This exercise finds the pressure giving Zn3As2 (Pn-3m) a mean nearest-neighbour distance of 2.47 Å, within 0.01 Å. All runs are PBEsol calculations in GPAW 26.7.0. The calculations can be set up for the following settings and no others: 0, 1.5, 3 and 6 GPa.

The search begins at 0 GPa, with a result of 2.53 Å. The value so far is too high. Since pressure usually brings the atoms closer together, the next run uses 3 GPa. It gives 2.49 Å. The last step went the right way but not far enough. The next run, at 6 GPa, gives 2.47 Å. This meets the target of 2.47 Å within the tolerance, and the search stops.